Among 8 crystals that contain carbon, one with an elastic constant C44 of 49.4 GPa, within 3.0 GPa, is sought. Candidates are calculated one at a time with PET-MAD-S 1.6 in UPET 0.3.1.

Earlier calculations give the formation energy of each candidate, as listed below.

```
candidate  structure  formation energy (eV/atom)
Ti2TaSiC2     P6_3mc                      -0.886
Hf2TiC3       I4/mmm                      -1.063
Si5Ge2C3         R3m                       0.248
NbVPC          P-6m2                      -0.835
TiNbSiC          R3m                      -0.697
TaW3CN3         P3m1                      -0.412
VGaC2            R3m                       0.262
Ta2NbCN2       P-6m2                      -1.071
```

Earlier results for crystals that contain carbon show that those with a higher formation energy mostly have a lower elastic constant C44, and this guides the choice. The first candidate is TaW3CN3, and its elastic constant C44 comes out as 111.2 GPa. Since the value is too high, VGaC2 follows, with its higher formation energy of 0.262 eV/atom. The result is 50.4 GPa. Its result matches the target of 49.4 GPa within the tolerance, and the search stops after two runs.